Which biaxial strain in the (0001) plane puts the density of VMoN2 (P3m1) at 8.101 g/cm³, within 0.010 g/cm³? Calculations with PBEsol in VASP 6.6.1 settle it. Runs are only available at -1.5, -1, -0.5 and 0 %.

At 0 % the result is 7.947 g/cm³. Since stretching a crystal usually lowers its density and the value so far is too low, -0.5 % is the next setting to try. It gives 8.007 g/cm³. A straight line through the last two runs reaches the target at about -1.28 %. The nearest available setting is -1.5 %, which gives 8.128 g/cm³. Since the target falls between -1.5 % and -0.5 %, I tried -1 % in between and got 8.067 g/cm³. So the search ends without a match. Between neighbouring settings -1.5 % and -1 % the result passes 8.101 g/cm³, but neither is close enough. Best is -1.5 %, giving 8.128 g/cm³. Interpolating linearly, 8.101 g/cm³ would be reached at about -1.28 %.